At which pressure does the maximum zone-centre phonon frequency without LO shift of Si2Ge (Imma) reach 507.9 cm⁻¹, within 2.0 cm⁻¹? Calculations with PET-OMat-S in UPET 0.3.1 answer this question. For this search, the permitted settings are 0, 1.5, 3, 4.5 and 6 GPa and no others.

With the first setting, 6 GPa, the value is 526.4 cm⁻¹.

Because the opening run already used the outermost setting and came out too high, the search could move in one direction only. The next run used 4.5 GPa, with the result 517.7 cm⁻¹.

According to a straight line through the last two runs, about 2.8 GPa should meet the target. The run at 3 GPa, the closest setting, gives 508.2 cm⁻¹.

This lies within the tolerance, and the search ends here.